Aim of this series: the pressure giving CuBiF4 (R-3m) a mean nearest-neighbour distance of 2.35 Å within 0.01 Å, found from runs with PBE in Quantum ESPRESSO. Only the settings 0, 2.5, 5, 7.5 and 10 GPa were available for runs.

Run 1 was made at 10 GPa and gave 2.22 Å. Result too low. Because pressure usually brings the atoms closer together, the search moved to 7.5 GPa, which returned 2.24 Å.

Still short of the target after a step in the right direction, so the setting was moved on to 5 GPa. Result: 2.27 Å. A linear estimate placed the target at about −1.7 GPa. The run was made at 0 GPa instead, as the nearest possible setting, and gave 2.35 Å. The result lay within the tolerance, so the search stopped there.